# Screening films with (101) faces that contain oxygen by surface energy

I searched 8 films with (101) faces that contain oxygen for a surface energy of 0.42 J/m², allowing 0.03 J/m². The calculations were made with SevenNet-0 in SevenNet, one candidate after another.

From earlier calculations, the mean nearest-neighbour distance of every candidate is already known. The values are as follows.

| candidate | crystal structure | film | mean nearest-neighbour distance (Å) |
|---|---|---|---|
| ZrGeO4(101) | I4_1/a | 8.8 Å | 1.838 |
| La2BiO2(101) | I4/mmm | 7.7 Å | 2.440 |
| Ba2LuCu3O6(101) | P4/mmm | 7.2 Å | 2.030 |
| Bi2SeO2(101) | I4/mmm | 11.2 Å | 2.395 |
| LaCuSbO(101) | P4/nmm | 7.6 Å | 2.402 |
| CuO(101) | P4_2/mmc | 10.3 Å | 1.897 |
| Ce2BiO2(101) | I4/mmm | 7.6 Å | 2.466 |
| SiO2(101) | rutile | 9.0 Å | 1.687 |

In earlier results for films with (101) faces that contain oxygen, the mean nearest-neighbour distances and surface energies mostly move in opposite directions, a larger mean nearest-neighbour distance going with a lower surface energy. I used this when choosing among the candidates.

Starting with CuO(101), I obtained a surface energy of 0.60 J/m². That is too high, so I took a crystal with a larger mean nearest-neighbour distance next: Ba2LuCu3O6(101), with a mean nearest-neighbour distance of 2.030 Å. It gave 0.69 J/m². Contrary to the rule of thumb, Ba2LuCu3O6(101) moved the result away from the target. The mean nearest-neighbour distance clearly does not decide the matter alone, and the search went on. As the value was too high, I moved to LaCuSbO(101), whose mean nearest-neighbour distance of 2.402 Å is larger. It gave 0.44 J/m². That result identifies the crystal I was looking for, and no further candidates were examined.